We determine the biaxial strain in the (0001) plane for which the strain normal to the plane of Cd2GeSnO6 (R3) equals 0.49 % within 0.10 %, and we do so by running PBE calculations in VASP. Our runs are limited to the settings -1, -0.5, +0.5 and +1 %.

We begin with a run at -1 %, which gives 1.00 %.

The current value is too high, and a crystal that is stretched in a plane usually gets thinner across it. The next setting is therefore -0.5 %. It returns 0.50 %.

The search stops here, with two runs in total, because this value matches 0.49 % closely enough.